Which share of In replaced by Al gives GaIn2Se2S (Cm) the desired formation energy

We seek the share of In replaced by Al that brings the formation energy of GaIn2Se2S (Cm) to −0.6478 eV/atom. The tolerance is 0.0080 eV/atom. Calculations use PBE+D3(BJ) in VASP. Calculations are available only at 0, 25, 50, 75 and 100 %.

Run one uses 100 % and gives −0.6913 eV/atom. The search began at an end of the available settings. That result falls short of the target. The next candidate is 75 %, on the only side left. It yields −0.6532 eV/atom. The target is reached within the tolerance. In total, two runs were made.